### Biaxial strain in the (0001) plane required for a given minimum direct gap of BaTiO3 (R3m)

This search looks for the biaxial strain in the (0001) plane that gives BaTiO3 (R3m) a minimum direct gap of 3.049 eV, allowing 0.009 eV. All runs are done in Quantum ESPRESSO with TPSS. Before these calculations, all structures had been relaxed with r2SCAN. The settings at which a run can be performed are 0, +0.5, +1 and +1.5 %, and no intermediate values are available.

Starting point: 0 %, with a result of 2.870 eV. The first run used the outermost setting and gave a value that is too low. Only settings on one side remain, so the next run uses +1 %. It gives 2.989 eV. A straight line through the last two runs reaches the target at about +1.50 %. The nearest available setting is +1.5 %, which gives 3.045 eV. This meets the target of 3.049 eV: at +1.5 % the value is 3.045 eV. The search took three runs.